Among 14 sheets that contain selenium, which one has an electron affinity of 4.704 eV? The tolerance is 0.060 eV. Candidates are calculated one after another with LDA in SIESTA. Structural relaxation was done separately, using PBE+D3(BJ). The candidates and their band gaps, known from earlier calculations, are shown in the table below.

```
candidate,form,band gap (eV)
Ga4Te2SeS,single layer,1.5
AlAuSe2,2 layers,0.5
GaSe,single layer,2.0
Mo3Se2S4,single layer,1.7
SnSe2,single layer,0.7
Re3Se4Cl,2 layers,1.1
NbSeSBr2,single layer,1.4
Bi3SbTe3Se3,2 layers,0.4
GeSn3Se7S,2 layers,0.3
In4Se3S,single layer,1.7
Ga3Te2Se,single layer,1.6
PtSe2,single layer,1.4
MoSeS,4 layers,0.6
BiSbTe2Se,3 layers,0.3
```

Within sheets that contain selenium, the band gaps and electron affinities from earlier results mostly move in opposite directions. A larger band gap thus points to a smaller electron affinity. This guides which candidate is tried next. First, Ga3Te2Se is calculated. The result is 3.634 eV. Too low, so we move to a smaller band gap. The candidate is AlAuSe2, at 0.5 eV. The calculation yields 4.478 eV. The target is higher than this result. A candidate with a smaller band gap is therefore chosen. BiSbTe2Se, at 0.3 eV, gives 4.747 eV. This is the crystal that was looked for. No further candidates need to be checked.